Target: a lattice parameter c of 5.809 Å (within 0.010 Å) for GeSnTeS (P4/mmm). The pressure is varied and each setting is calculated with PBE in Quantum ESPRESSO. The answer is limited to the computed settings, which are 0, 2, 4 and 8 GPa.

At 0 GPa, the starting point, the result is 5.880 Å. The value so far is too high. Since pressure usually shortens the lattice parameters, the next run uses 2 GPa, which gives 5.812 Å. This is within the tolerance of the target, and the search ends after two runs.